At what biaxial strain in its plane does SnPbO2 (single layer) reach an ionisation energy of 4.353 eV, within 0.006 eV? I worked it out with WC calculations in SIESTA. My runs are limited to 0, +0.8, +1.6 and +3.2 %, with nothing in between.

I started at 0 % and got 4.401 eV. With the first run placed at one end of the range of settings and its result too high, all remaining candidates lie on a single side. Among them, +0.8 % comes next, and it gives 4.371 eV. From a linear estimate on the last two runs, the target should be at about +1.28 %. I went with +1.6 %, the nearest option, and it gives 4.340 eV. Between the neighbouring settings +0.8 % and +1.6 %, the result crosses 4.353 eV, yet both miss the tolerance. The best I have is +1.6 %, at 4.340 eV. If you draw a straight line between the two, it reaches 4.353 eV at about +1.26 %.